In this example, the question is which of 9 crystals that contain cobalt has a maximum zone-centre phonon frequency without LO shift of 268 cm⁻¹, within 20 cm⁻¹. We calculate the maximum zone-centre phonon frequency without LO shift for one candidate at a time, using MACE-MPA-0 in MACE. We already know the mean atomic mass of all candidates. It is listed below.

| candidate | mean atomic mass (u) |
|---|---|
| TaCo2Rh (P4/mmm) | 100.43 |
| CoRu (NiAs type) | 80.00 |
| Mg3CoF8 (Cmmm) | 23.65 |
| CoPdRuSi6 (I4mm) | 48.33 |
| Ta2Co5Ir (Amm2) | 106.10 |
| Sc2ZrCoO6 (Fm-3m) | 33.61 |
| Al2CoNi (P4/mmm) | 42.90 |
| MnFe2Co3Ni6 (Pmm2) | 57.97 |
| Lu2ZrCoO6 (Fm-3m) | 59.61 |

Here a trend helps: among crystals that contain cobalt, a higher mean atomic mass mostly goes with a lower maximum zone-centre phonon frequency without LO shift, according to earlier results. This guides which candidate to try next.

To start, we calculate CoPdRuSi6 and obtain 353 cm⁻¹. Because the result is too high, we choose MnFe2Co3Ni6, whose mean atomic mass of 57.97 u is higher. Its result is 259 cm⁻¹. This is the crystal we were looking for, so the search is finished.